### Finding the biaxial strain in the (001) plane that gives Ti3Se2O4 (C2) a chosen density

My aim was to find the biaxial strain in the (001) plane for which the density of Ti3Se2O4 (C2) comes to 2.63 g/cm³ with an accuracy of 0.01 g/cm³. I did this with PBE in Quantum ESPRESSO. My calculations are limited to the settings -3, -1.5, 0, +1.5 and +3 %.

For a starting point I chose 0 %. This gave 2.67 g/cm³.

The value so far was too high. Since stretching a crystal usually lowers its density, I moved to +3 %, which gave 2.60 g/cm³.

I drew a straight line through my last two results, which crosses the target near +1.7 %. The nearest setting available was +1.5 %, giving 2.63 g/cm³.

Since this lies within the tolerance, I took it as the final result and stopped.

I have collected every run in the following table, keeping the order in which they were done.

| strain (%) | density (g/cm³) |
|---|---|
| 0 | 2.67 |
| 3 | 2.60 |
| 1.5 | 2.63 |